# The effective hole mass of crystals of space group I-42m: looking for a match

Which of 15 crystals of space group I-42m has an effective hole mass of 0.33 mₑ, within 0.08 mₑ? We calculate the effective hole mass with r2SCAN in the unnamed plane-wave code, one candidate at a time.

From earlier calculations, we already know the minimum direct gap of each candidate. The table below lists these values.

```
candidate   minimum direct gap (eV)
VAg3O4                          1.1
SrTiAl2O6                       2.0
YScAl2O6                        3.5
LaLuIn2O6                       2.9
AlCd2AuSe4                      0.7
Mg2GaAgS4                       2.7
Mg2AlCuSe4                      1.9
SrZrAl2O6                       3.3
GaCu2BS4                        1.0
SrHfAl2O6                       3.7
MgCd2HgS4                       1.6
LiMg2InS4                       3.3
Ga4GeSb2Se                      0.3
In4SbAsP2                       0.3
Zr2GeSnO8                       3.4
```

Among crystals of space group I-42m, a larger minimum direct gap usually goes with a larger effective hole mass, according to earlier results. This helps us decide which candidate to try next.

1. Our first calculation is for YScAl2O6, with a result of 1.11 mₑ.
2. Too high. The next candidate should have a smaller minimum direct gap, so we pick Mg2AlCuSe4, with 1.9 eV, and get 0.97 mₑ.
3. The value lies above the target, so we turn to AlCd2AuSe4, whose minimum direct gap of 0.7 eV is smaller. It comes out at 0.31 mₑ.

That makes this crystal the one we wanted, and the search is done.